For ZrCo6SiGe5 (P6mm), we vary the pressure until the lattice parameter a matches 4.9399 Å to within 0.0050 Å, calculated with PBE in VASP 6.6.1. Only the settings 0, 2.5, 5 and 10 GPa are admissible for the calculations.

A first calculation at 5 GPa returns 4.9866 Å. 10 GPa is chosen next because the value is too high and pressure usually shortens the lattice parameters. This run gives 4.9413 Å. The search is complete after two runs, since this value matches the target within the tolerance.